It is to be found which of 11 crystals that contain gallium reaches a band gap of 0.52 eV to within 0.10 eV. For this, PBEsol calculations in SIESTA 5.4.2 are run on one candidate at a time. All calculations were performed on structures previously relaxed with r2SCAN. For all candidates, the mean atomic mass is known in advance. The values are given in the following table.

```
candidate,mean atomic mass (u)
YGaO3 (P6_3cm),41
GaIn5AsP5 (Pmm2),73
GaMo3 (Pm-3n),89
GaFe2Pt (F-43m),94
Sc4GaN5 (R-3m),32
LaGaO3 (R-3c),51
ScGaO3 (R32),33
GaCdPd10As2 (Pmmm),100
Y2Ga8Co (P4/mmm),72
Ga2O3 (Pna2_1),37
AlGa8Ni6 (R-3),62
```

Earlier results for crystals that contain gallium show that those with a higher mean atomic mass mostly have a smaller band gap. This trend is used to guide the choice of candidates.

1. A first calculation was made for GaMo3, giving 0.00 eV.
2. The value is too low. The search moves to a lower mean atomic mass. For GaIn5AsP5, with 73 u, the result is 0.46 eV.

Since this crystal meets the target, it is taken as the result of the search, which required two runs.